The task is to find the pressure that brings the volume per atom of Si5Ge3 (Cm) to 19.768 Å³, within 0.080 Å³. Each run uses r2SCAN in VASP. Only the settings 0, 2, 4, 6 and 8 GPa are available for this search.

The initial setting is 0 GPa, and the result is 21.002 Å³. The current value is too high. It is known that pressure lowers the volume per atom. This points the search to 2 GPa, and the run there gives 20.554 Å³. The last two runs, joined by a straight line, point to about 5.5 GPa. The search takes 6 GPa, the nearest available, and obtains 19.786 Å³. The value falls within the tolerance of the target, which ends the search.